# Finding a target maximum zone-centre phonon frequency without LO shift within crystals that contain nickel

Here I try to find, out of 13 crystals that contain nickel, one whose maximum zone-centre phonon frequency without LO shift is 233.38 cm⁻¹ within 10.00 cm⁻¹. Each candidate is calculated separately with PET-OMat-S in UPET. The mean nearest-neighbour distance of each candidate is known from earlier calculations and is listed below.

| candidate | structure | mean nearest-neighbour distance (Å) |
|---|---|---|
| FeNiPt2 | Pmmm | 2.64 |
| Ni7CuC2 | P4/mmm | 2.01 |
| BaNiSnTe4 | I-4 | 2.75 |
| TaAl2Ni | I4/mmm | 2.76 |
| GaNi4Sn2Sb | I4/mmm | 2.52 |
| Fe2Co2Ni | I4mm | 2.47 |
| Co2NiRu | P3m1 | 2.49 |
| La2NiSiTe6 | P4/mmm | 2.78 |
| FeNiPt2 | P3m1 | 2.56 |
| MnFe2CoNi8 | P4/mmm | 2.49 |
| CrCd2NiPt2 | R3m | 2.65 |
| NiPtW2 | Pmm2 | 2.71 |
| Ni4N | Pm-3m | 2.01 |

I chose candidates with this in mind: among crystals that contain nickel, earlier results show that the maximum zone-centre phonon frequency without LO shift is mostly lower where the mean nearest-neighbour distance is larger.

For BaNiSnTe4, the first candidate, I get 200.33 cm⁻¹. To bring the value up, I pick NiPtW2, with a smaller mean nearest-neighbour distance (2.71 Å), and get 200.27 cm⁻¹. Contrary to the rule of thumb, NiPtW2 took the value further from the target. The mean nearest-neighbour distance clearly does not decide everything, and I go on. Since the value is below the target, I choose CrCd2NiPt2, whose mean nearest-neighbour distance is smaller at 2.65 Å. Its result is 168.75 cm⁻¹. The result for CrCd2NiPt2 moved away from the target, against the rule of thumb, so the mean nearest-neighbour distance is not all that counts. I continue the search. Since the value is below the target, I choose FeNiPt2 (P3m1), whose mean nearest-neighbour distance is smaller at 2.56 Å. Its result is 284.28 cm⁻¹. Drawing a straight line through the last two results, I expect the target at a mean nearest-neighbour distance of about 2.60 Å. FeNiPt2 (Pmmm), with 2.64 Å, is nearest and gives 242.98 cm⁻¹. This is the crystal I was looking for.